This search asks which of 12 crystals that contain calcium reaches a shear modulus of 17 GPa, within 2 GPa. We use MACE-MPA-0 in MACE and calculate one candidate at a time.

The following table gives, for each candidate, the mean nearest-neighbour distance found in earlier calculations.

| candidate | structure | mean nearest-neighbour distance (Å) |
|---|---|---|
| CaGa2Si2O8 | P-3c1 | 1.7230 |
| Ca2LaIrO6 | R-3 | 2.1065 |
| Ca3In3CdPb | R-3m | 3.3571 |
| CaAlCuSb2 | P3m1 | 2.7451 |
| CaAl8InCo2 | Cmmm | 2.5346 |
| BaCaZr2O6 | Cmcm | 2.2186 |
| Ba3CaAs2O | P4/mmm | 2.7731 |
| SrCaCd2 | Heusler | 3.4412 |
| CaTiSeO2 | P4/mmm | 2.2528 |
| Ca2LiGaO4 | P4/mmm | 2.0645 |
| CaLi2Si2O6 | R-3 | 1.7273 |
| SrCaFe4As4 | Cmmm | 2.4844 |

For crystals that contain calcium, earlier results show that the mean nearest-neighbour distance and the shear modulus mostly move in opposite directions, so that a larger mean nearest-neighbour distance goes with a lower shear modulus. We used this trend to pick the next candidate. The first candidate is CaGa2Si2O8, and its shear modulus comes out as 41 GPa. The result is above the target. Following the rule of thumb, we turn to a larger mean nearest-neighbour distance and try CaTiSeO2 (2.2528 Å), which gives 57 GPa. The result for CaTiSeO2 moved away from the target, against the rule of thumb. So the mean nearest-neighbour distance is not all that counts, and we continue the search. Since we are above the target, we look for a larger mean nearest-neighbour distance. For SrCaCd2 it is 3.4412 Å, and the result is 16 GPa. That matches the target of 17 GPa, and so this crystal is the one sought. The search took three runs in total.